Calculations with PBEsol, performed in VASP 6.6.1, are used to find the strain along [11-20] under uniaxial stress that brings the volume per atom of Mg5Zn2O7 (R-3m) to 9.61 Å³ within 0.01 Å³. The set of settings for which runs are possible is limited to 0, +1.5, +3 and +4.5 %.

The initial run is performed at 0 % and gives 9.45 Å³.

Because stretching a crystal usually gives it more volume, and the current value is too low, the search was moved to +3 %. There, 9.61 Å³ was obtained.

The target value, 9.61 Å³, is thus reached within the tolerance, and the search was stopped.